**Screening crystals that contain chromium for a given formation energy**

Which of 12 crystals that contain chromium has a formation energy of -0.44 eV/atom, within 0.09 eV/atom? The formation energy is calculated with PBEsol in VASP, one candidate at a time. From previous calculations, the mean nearest-neighbour distance of each candidate is as follows.

| candidate | mean nearest-neighbour distance (Å) |
|---|---|
| TiCrCuS4 (Imma) | 2.268 |
| NbCr2 (P6_3/mmc) | 2.539 |
| VCr2O6 (P4_2/mnm) | 1.881 |
| LaCrGe3 (P6_3/mmc) | 2.593 |
| Ta2Nb2CrN5 (C2/m) | 2.100 |
| TaNbCr2O8 (Imm2) | 1.935 |
| CrWMo2O12 (P1) | 1.742 |
| Cr3WMo2N6 (Cm) | 2.041 |
| NbCr5C6 (Pmmm) | 2.028 |
| BaCrSb2 (I4/mmm) | 2.986 |
| Cr6AlSiC4 (P-6m2) | 2.056 |
| ZrTiCr2N4 (Pmm2) | 2.067 |

Within crystals that contain chromium, earlier results suggest that a larger mean nearest-neighbour distance mostly means a higher formation energy. Candidates picked with that in mind.

Run 1: ZrTiCr2N4, with a formation energy of -1.23 eV/atom.

Since the last result is too low, tried TiCrCuS4 (a larger mean nearest-neighbour distance, 2.268 Å) and got -0.95 eV/atom.

The last two results, joined by a straight line, meet the target at a mean nearest-neighbour distance of about 2.634 Å. Of the remaining crystals, LaCrGe3 (2.593 Å) is closest. It gives -0.51 eV/atom.

This is the crystal sought (target -0.44 eV/atom). Search stopped after three runs.